Which biaxial strain in its plane gives NiCl2 (single layer) a band gap of 2.395 eV, to within 0.005 eV? We find out by calculating with r2SCAN in the unnamed code. Here the calculations cover -1.2, 0, +1.2 and +2.4 % and no other settings.

Running first at −1.2 %, we get 2.324 eV.

Starting at an end of the range, we get a value that is too low. That leaves one direction to search in. +1.2 % comes next and gives 2.393 eV.

That falls inside the tolerance around the target, and we are done after two runs.